Our question concerns NbN (NiAs type): what strain along [0001] under uniaxial stress brings its maximum zone-centre phonon frequency without LO shift to 570.5 cm⁻¹, give or take 2.0 cm⁻¹? To find out, we run MACE-MPA-0 calculations in MACE. Only 0, +1, +2 and +3 % are available as settings for the runs, and any answer must be chosen from among them.

Our first run is at +1 %, and it comes out at 600.6 cm⁻¹. Because the result is too high and a single run says nothing about the direction, we add a run at 0 %. The result is 613.2 cm⁻¹. A linear estimate from the last two runs puts the target at roughly +3.4 %. The nearest setting available is +3 %, which gives 571.2 cm⁻¹. The result is within the accepted tolerance, so we can stop.